The question addressed here is what biaxial strain in the (001) plane gives TiSi (Cmmm) a minimum optical phonon frequency of 142 cm⁻¹, allowing a deviation of 1 cm⁻¹. It is answered by calculations with r2SCAN in the unnamed code. Only the following settings can be computed: -1.5, 0, +1.5 and +3 %.

The value obtained at 0 %, the starting point, is 148 cm⁻¹. This is above the target. Since a single run does not show which direction to take, a second run is made at -1.5 %, giving 152 cm⁻¹.

Since the last change was in the wrong direction, +1.5 % is tried instead and yields 142 cm⁻¹. This value meets the target within the tolerance, and the search is therefore complete.